## Finding the share of Al replaced by Ga that gives Al2Ru (Fddd) a chosen density

To find where the density of Al2Ru (Fddd) equals 9.66 g/cm³ within 0.20 g/cm³, we vary the share of Al replaced by Ga and calculate each setting with PBEsol in VASP. We compute this quantity only at 0, 25, 50, 75 and 100 %.

The first run, at 75 %, gives 8.80 g/cm³. The value falls short of the target. Since one run does not reveal the direction, we calculate a second point at 50 % and obtain 7.98 g/cm³. This moves away from the target. Turning to the other side, we run at 100 % and obtain 9.60 g/cm³. The result meets the tolerance, and no further runs are needed.